The target is a volume per atom of 9.410 Å³ for LiGaCo2O4 (C2/m), within 0.020 Å³. The setting to vary is the biaxial strain in the (001) plane. Each run uses PBEsol in VASP. The search is limited to the settings 0, +1, +2 and +3 %.

The search begins at 0 %. This gives 9.368 Å³. The value so far is too low. We know that stretching a crystal usually gives it more volume. The next setting is therefore +1 %. It gives 9.486 Å³. Setting 0 % and setting +1 % sit next to each other. Their results enclose 9.410 Å³. Neither is within the tolerance. We report 0 %, which gives 9.368 Å³. The target would be reached at about +0.4 % by linear interpolation.